Calculations with PBEsol, performed in VASP, are used to find the share of Al replaced by Si that brings the lattice parameter a of AlCo (P2_13) to 4.534 Å within 0.002 Å. The settings accessible to the calculations are restricted to 0, 6.25, 12.5 and 25 %.

A first run at 0 % gives 4.545 Å.

A value that was too high was obtained at the extreme setting used first, so that only one side of the range was left to be searched. The calculation with 6.25 % gave 4.534 Å.

Since the deviation from 4.534 Å is within the tolerance, this setting was accepted and the search was terminated after two runs.